Finding the pressure at which Ca2N (R-3m) reaches a given c-axis Drude plasma energy

In this exercise we look for the pressure at which Ca2N (R-3m) has a c-axis Drude plasma energy of 1.104 eV, within 0.010 eV. The calculations are done with PBE in VASP. We are restricted to the settings 0, 1.5, 3 and 4.5 GPa, and no other runs can be performed.

The first run, at 4.5 GPa, gives 1.146 eV.

The first run sat at the very edge of the available settings, and its value came out too high. That leaves only one direction in which to move, so the next run uses 1.5 GPa. The result is 1.010 eV.

The straight line through the two latest runs meets the target at about 3.6 GPa. Taking the nearest available setting, 3 GPa, we find 1.076 eV.

The settings 3 GPa and 4.5 GPa are neighbours among those available, and the target of 1.104 eV lies between their results, yet neither result falls within the tolerance. The closer of the two is 3 GPa, with 1.076 eV. A straight line drawn between the two results would reach the target at about 3.6 GPa.